Picking out one of the crystals of space group P-4m2 by its band gap

Here we have 13 crystals of space group P-4m2, and we want the one whose band gap is 1.896 eV, within 0.100 eV. We'll compute band gap candidate by candidate with mBJ in VASP. The atomic positions and cells were relaxed with r2SCAN first.

The table below gives the mean atomic mass for all candidates, known in advance.

```
candidate   mean atomic mass (u)
AlGaIn2Sb4                101.67
YNbO4                      40.97
GaAlAs2                    61.64
Al2SbAs                    62.66
In2SbAs                   106.58
LaNbO4                     49.30
Ti2CoIrSb2                 98.40
Cd2TeSe                   107.85
YTaO4                      55.64
Ga2SbAs                    84.03
CdZnS2                     60.48
MgZnSe2                    61.91
In2SbP                     95.59
```

For crystals of space group P-4m2, a higher mean atomic mass has mostly gone with a smaller band gap in earlier results, so that's a useful guide here.

Starting with Ti2CoIrSb2, the result is 0.860 eV.

Since the result is below the target, we pick Ga2SbAs with its lower mean atomic mass of 84.03 u. That gives 0.724 eV.

So Ga2SbAs took us further from the target, even though mean atomic mass said otherwise. Mean atomic mass is only a rough guide, and the search continues. Since the result is below the target, we pick CdZnS2 with its lower mean atomic mass of 60.48 u. That gives 2.959 eV.

Too high. Next is Al2SbAs, whose mean atomic mass is higher at 62.66 u, and it gives 1.391 eV.

Too low. Next is GaAlAs2, whose mean atomic mass is lower at 61.64 u, and it gives 1.853 eV.

GaAlAs2 comes out at 1.853 eV, within range of 1.896 eV. We're done after five runs.